### Search for the biaxial strain in the (100) plane that gives TiVO4 (Cmmm) a target density

At which biaxial strain in the (100) plane does TiVO4 (Cmmm) have a density of 4.29 g/cm³? A deviation of up to 0.01 g/cm³ is accepted. The search uses PBE calculations run in VASP 6.6.1. The set of accessible settings is limited to -0.75, 0, +0.75 and +1.5 %.

The search starts at +1.5 %. The result is 4.24 g/cm³.

Status: the value is too low. Known relation: stretching a crystal usually lowers its density. Next setting: 0 %. Result: 4.34 g/cm³.

A straight line through the last two runs reaches the target at about +0.75 %. The nearest available setting is +0.75 %. It gives 4.29 g/cm³.

The condition is fulfilled. No further runs are needed.

The table that follows records each run of the procedure above in its order of execution.

```
strain (%)  density (g/cm³)
1.5                    4.24
0                      4.34
0.75                   4.29
```